## Which pressure brings ZnPbSe2 (R3m) to the target density?

Using PET-MAD-S 1.6 in UPET, we look for the pressure at which ZnPbSe2 (R3m) has a density of 6.439 g/cm³, give or take 0.030 g/cm³. Calculations are only available at the following settings: 0, 1.5, 3 and 4.5 GPa.

The first run, at 0 GPa, gives 5.970 g/cm³. So far the result is too low. We know that pressure raises the density, and that points the search toward 1.5 GPa. The run with 1.5 GPa gave 6.216 g/cm³.

Drawing a straight line through the last two results puts the target at about 2.9 GPa. We run at 3 GPa, the closest setting available, and get 6.427 g/cm³. This is close enough to the target of 6.439 g/cm³, and the search ends after three runs.

Below is the full list of runs described so far, in the order in which they were made.

| pressure (GPa) | density (g/cm³) |
|---|---|
| 0 | 5.970 |
| 1.5 | 6.216 |
| 3 | 6.427 |